In this example we ask which of 9 crystals of space group Pmmn has a bulk modulus of 64.1 GPa, within 8.0 GPa. The bulk modulus is calculated for one candidate at a time, using PBEsol in VASP.

The table below lists the formation energy of each candidate, as known from earlier calculations.

| candidate | formation energy (eV/atom) |
|---|---|
| ScAlN2 | -1.66 |
| RuC2 | 0.51 |
| Na4SeS | -1.05 |
| PdSi | -0.59 |
| NaTa3O8 | -2.79 |
| Pb2SeS | -0.54 |
| Ru3Sb | 0.16 |
| InPtSn | -0.50 |
| CuIr | 0.12 |

It helps to know a trend seen in earlier results for crystals of space group Pmmn: a higher formation energy usually comes with a higher bulk modulus. We rely on this trend when picking candidates.

A first calculation is made for PdSi. The result is 175.1 GPa. The result exceeds the target. Following the rule of thumb, we move to a lower formation energy and calculate ScAlN2, whose formation energy is -1.66 eV/atom. The result is 231.2 GPa. Contrary to the rule of thumb, ScAlN2 moves the result away from the target. We should keep in mind that other factors besides the formation energy play a part. We are above the target, so we look for a lower formation energy. The choice falls on NaTa3O8, with -2.79 eV/atom, which gives 68.1 GPa. Since the value lies within the tolerance, this is the crystal we set out to find. In total the search required three runs.